There are 11 crystals that contain cadmium to choose from. We want one with a formation energy of −0.31 eV/atom, give or take 0.06 eV/atom. Each candidate is calculated in turn with PBEsol in VASP.

For each candidate, the table shows its known mean atomic mass.

| candidate | mean atomic mass (u) |
|---|---|
| MgZnCd2Se4 (Pm) | 78.8 |
| Zn2CdHg2Te5 (Imm2) | 128.2 |
| Cd4TeSe3 (R-3m) | 101.8 |
| Zn3CdF8 (C2/m) | 38.4 |
| Zn3Cd3Te4S2 (Pm) | 92.3 |
| Cd4Pb2SeS5 (P3m1) | 91.9 |
| Mg2ZnCdO4 (Pmm2) | 36.3 |
| Mg2CdGeO4 (Cm) | 37.2 |
| Mg2Cd2TeSeS2 (Pm) | 68.0 |
| Cd5HgTe5S (Cm) | 119.4 |
| MgZnCd2Se4 (I-4) | 78.8 |

The choice follows a trend seen in earlier results for crystals that contain cadmium. In these crystals, the formation energy mostly rises with the mean atomic mass. A higher mean atomic mass usually means a higher formation energy.

The search begins with Zn3Cd3Te4S2. The calculation gives −0.43 eV/atom.

That falls short. Next is Cd4TeSe3, whose mean atomic mass is higher at 101.8 u. The calculation yields −0.41 eV/atom.

The result is below the target. We turn to a crystal with a higher mean atomic mass: Cd5HgTe5S, at 119.4 u. Its result is −0.36 eV/atom.

This crystal is the one that was sought, and the search stops.